**A wanted effective hole mass and where to find it among crystals that contain phosphorus**

In this example we search 9 crystals that contain phosphorus for an effective hole mass of 0.764 mₑ, allowing 0.030 mₑ, and we calculate the effective hole mass of one candidate at a time with PBE in the unnamed code. The table below gives the minimum direct gap of every candidate, taken from earlier calculations.

```
candidate          minimum direct gap (eV)
SiPN3 (Amm2)                         1.552
InBSbP (R3m)                         0.520
YPS4 (I-4)                           1.959
AlGa5P6 (R3)                         1.395
Li2TaPO6 (R3)                        3.939
InP (zinc blende)                    0.443
AlInAsP (R3m)                        1.041
AsPO4 (Cmcm)                         1.516
B4P3N (R3m)                          0.919
```

Our choice is guided by earlier results for crystals that contain phosphorus, in which a larger minimum direct gap mostly went along with a larger effective hole mass.

For the first candidate, AlGa5P6, the effective hole mass comes to 0.272 mₑ. As the last result is too low, we pick YPS4, whose minimum direct gap of 1.959 eV is larger, and find 0.860 mₑ. A linear estimate from the last two results places the target near a minimum direct gap of 1.867 eV. Among those left, SiPN3 comes closest with 1.552 eV, and the calculation gives 0.757 mₑ. That falls within the tolerance, so the search ends here with this crystal after three runs.